Candidates among crystals that contain mercury for a required maximum zone-centre phonon frequency without LO shift

The question is which of 9 crystals that contain mercury has a maximum zone-centre phonon frequency without LO shift of 488.07 cm⁻¹, within 10.00 cm⁻¹. Candidates were calculated one after another with PET-MAD-S 1.6 using UPET.

Values of the volume per atom, obtained in earlier calculations, are available for all candidates and are listed below.

| candidate | volume per atom (Å³) |
|---|---|
| Hg2SnTeSe2 (Imm2) | 26.7 |
| HgSnN2 (R3m) | 16.3 |
| MgCd2HgTe4 (Amm2) | 34.9 |
| CdHg4Te3Se2 (C2/m) | 26.6 |
| HgPbSe2 (P3m1) | 34.6 |
| MgHgS2 (P3m1) | 24.4 |
| HgPbS2 (R-3m) | 23.8 |
| La3Sc3Hg2C2 (P-4m2) | 23.1 |
| Zn3HgTe2S2 (P3m1) | 25.6 |

The selection was guided by earlier results for crystals that contain mercury, in which a larger volume per atom is mostly accompanied by a lower maximum zone-centre phonon frequency without LO shift.

1. The first candidate is CdHg4Te3Se2, whose maximum zone-centre phonon frequency without LO shift was calculated as 130.66 cm⁻¹.
2. A crystal with a smaller volume per atom was needed after this low value, and La3Sc3Hg2C2, at 23.1 Å³, was calculated, giving 482.14 cm⁻¹.

This crystal was therefore identified as the one sought, after two runs.